**GaAs (zinc blende): adjusting the thickness of a film with (110) faces to reach a set ionisation energy**

Using GPAW 26.7.0 and WC+SOC, we search for the thickness of a film with (110) faces at which GaAs (zinc blende) reaches an ionisation energy of 4.99 eV within 0.02 eV. The crystal structures used here had previously been relaxed with PBE. Calculations are available only at the following settings: 4.1, 8.1, 12.2 and 16.3 Å.

To start, we try 12.2 Å, which gives 4.91 eV.
So far the value is below the target. A second point at 4.1 Å gives 5.27 eV.
Now the target is bracketed by 4.1 Å and 12.2 Å. A run at 8.1 Å yields 4.98 eV.
That value lies close enough to the target of 4.99 eV, and the search stops after three runs.